### Thickness of a film with (10-10) faces as a control on the mean nearest-neighbour distance of Ta2N (CdI2 type)

At which thickness of a film with (10-10) faces does the mean nearest-neighbour distance of Ta2N (CdI2 type) reach 2.104 Å, within 0.002 Å? We answer this with PET-OMat-S calculations in UPET 0.3.1. The calculations can be set up for the following settings and no others: 5.4, 8.1, 10.8 and 13.4 Å.

A first run at 8.1 Å returns 2.127 Å.

Too high, but a single point does not tell the direction. The second run, at 10.8 Å, gives 2.140 Å.

The result moved away from the target, so we switch to 5.4 Å on the other side and get 2.103 Å.

The result lies within the tolerance, and the target of 2.104 Å is met after three runs.

The table below lists all runs described above, in the order in which they were made.

```
thickness (Å)  mean nearest-neighbour distance (Å)
8.1                                          2.127
10.8                                         2.140
5.4                                          2.103
```